Which of 9 crystals of 5 elements has a band gap of 3.94 eV, within 0.10 eV? To find out, we calculate the band gap with HISS+SOC in the unnamed plane-wave code, one candidate at a time. The crystal structures were relaxed beforehand with HSE06, a different method from the one used for these values.

Each candidate's mean atomic mass is known in advance, as the table shows:

```
candidate,structure,mean atomic mass (u)
Ag2HgGeSe2S2,Fmm2,89
CdAg2GeSe2S2,Fmm2,78
Cu4Se3C4SN4,R3m,39
MgAg2GeSe2S2,Fmm2,67
CdAg2SnTe3S,P1,108
ZnAg2GeSe2S2,Fmm2,72
Cu4SeC4S3N4,R3m,33
CdAg2SnTe3S,Cc,108
Cu2SeC2SN2,Pm,36
```

Previous results give us a rule of thumb for crystals of 5 elements. When their mean atomic mass is higher, their band gap is mostly smaller, and this guides the choice.

1. Ag2HgGeSe2S2 goes first, and its band gap comes out at 1.19 eV.
2. The result is below the target, so we turn to a crystal with a lower mean atomic mass, namely Cu4SeC4S3N4 (33 u), which gives 3.89 eV.

With this result, the search is over: this is the crystal we wanted, found after two runs.